# Determination of the biaxial strain in the (001) plane giving a set volume per atom for Al2B4PN5 (Cm)

Target: a volume per atom of 11.67 Å³ within 0.01 Å³ for Al2B4PN5 (Cm). Variable: biaxial strain in the (001) plane. Calculations: rev-vdW-DF2, VASP. Only the settings -0.8, 0, +0.8 and +1.6 % are available for calculation.

First run, at +1.6 %: 11.63 Å³.

The starting setting was at one end of the range, and it fell short. Hence only settings on the opposite side are left, and +0.8 % is tried next, giving 11.67 Å³.

This is within the tolerance, and the search ends.